The aim is to find the biaxial strain in the (0001) plane at which the mean nearest-neighbour distance of Sc2RuBiO6 (R3) reaches 2.080 Å, within 0.001 Å. This is determined by calculations with MACE-MPA-0 in MACE 0.3.16. No settings other than -1.5, -0.75, 0, +0.75 and +1.5 % are accessible in the calculations.

An initial calculation at -1.5 % resulted in 2.075 Å. It is known that stretching a crystal usually moves its atoms apart. Because the current value is too low, 0 % was chosen next, and it yielded 2.084 Å.

From a straight line through the last two points, the target is expected at approximately -0.67 %, so the nearest available setting, -0.75 %, was used next, giving 2.080 Å. With this result inside the tolerance, the search was concluded after three runs.